Which of 11 crystals of space group I-4m2 has a volume per atom of 10.065 Å³, within 0.600 Å³? The volume per atom is calculated with PBEsol in VASP, one candidate at a time.

The candidates are listed with their known mean atomic masses:

| candidate | mean atomic mass (u) |
|---|---|
| Hg3Te2S | 148.2 |
| Al2In3As5 | 77.3 |
| YGa2InN4 | 49.9 |
| ScAl2InN4 | 33.7 |
| SnSeSN2 | 51.6 |
| Mg2CdS3 | 42.9 |
| VGaCu4O8 | 35.9 |
| Mg2VBiN4 | 45.6 |
| MgGaCu2 | 55.3 |
| BaSrCu4O4 | 54.3 |
| CsCoCuS2 | 63.9 |

For crystals of space group I-4m2, a higher mean atomic mass has mostly been found together with a larger volume per atom in earlier results. The next candidate was selected on this basis.

Al2In3As5 is calculated first: 25.972 Å³.

The value exceeds the target. A lower mean atomic mass is chosen, that of VGaCu4O8 (35.9 u), giving 10.848 Å³.

By the linear estimate, the mean atomic mass should be about 33.8 u. Nearest among the remaining crystals: ScAl2InN4, 33.7 u, giving 10.236 Å³.

This matches the target within the tolerance, and the search ends with this crystal.